The aim is to find the biaxial strain in the (0001) plane at which WMoSeS3 (P3m1) has a mean nearest-neighbour distance of 2.443 Å, to within 0.002 Å. I use GFN1-xTB in tblite 0.8.0. Runs are available at -3, -1.5, 0, +1.5 and +3 % and at no other settings.

My first run is at 0 %. It gives 2.453 Å. The value so far is too high. Since stretching a crystal usually moves its atoms apart, I moved to -3 %, which gives 2.433 Å. From a straight line through the last two points, the target lies at roughly -1.5 %. I use -1.5 % and get 2.442 Å. It matches the target of 2.443 Å within the tolerance. Search complete.